We searched 11 crystals of space group P4mm for one with a phonon-limited resistivity at 300 K of 10.5 μΩ cm, within 1.0 μΩ cm, calculating the phonon-limited resistivity at 300 K of each candidate in turn with PBEsol in the unnamed code. The table below gives the Fermi velocity for each candidate, taken from calculations made earlier.

| candidate | mean Fermi velocity (×10⁵ m/s) |
|---|---|
| Ti2AlCu | 2.40 |
| Cu2PtRh | 2.90 |
| TiTaAlW | 2.86 |
| TaCuW2 | 3.89 |
| PtRhRu2 | 4.91 |
| TaAlNiCu | 4.53 |
| AlCu2Ag | 10.96 |
| TiCoAg2 | 3.38 |
| CoCu2Mo | 3.17 |
| PtRhMo2 | 4.86 |
| TiTaRe2 | 5.55 |

Earlier results for crystals of space group P4mm showed that those with a higher Fermi velocity mostly had a lower phonon-limited resistivity at 300 K, and this guided the choice of candidates. The search began with Ti2AlCu. Its phonon-limited resistivity at 300 K was calculated as 58.5 μΩ cm. With the result too high, we chose AlCu2Ag, whose Fermi velocity of 10.96 ×10⁵ m/s was higher. Its calculation gave 5.7 μΩ cm. Since the value was too low, the next candidate had a lower Fermi velocity. This was TiTaRe2, with a Fermi velocity of 5.55 ×10⁵ m/s, and it gave 8.8 μΩ cm. A linear estimate based on the last two results gave a Fermi velocity of about 2.58 ×10⁵ m/s. TiTaAlW, with 2.86 ×10⁵ m/s, came nearest of the candidates left and gave 45.0 μΩ cm. A straight line through the last two results put the target at a Fermi velocity of about 5.42 ×10⁵ m/s. Of the candidates left, PtRhRu2 came nearest, at 4.91 ×10⁵ m/s, and it gave 10.0 μΩ cm. This was the crystal we had been looking for, and the search ended there.